The aim of this part was to find the biaxial strain in the (001) plane at which the in-plane stress of InS (C2/m) reached 0.4 GPa, within 0.1 GPa. To answer this, calculations were run with PBE+D3(BJ) in the unnamed plane-wave code. Calculations could be done only for the settings -1, -0.5, +0.5 and +1 %, and no values between or beyond these were available.

The first run, at −1 %, gave −0.8 GPa. At this point the value was too low. From physics, more stretching needs more tensile stress. Following this, +0.5 % was run next and gave 0.4 GPa. The result was within the tolerance, and the search ended here after two runs.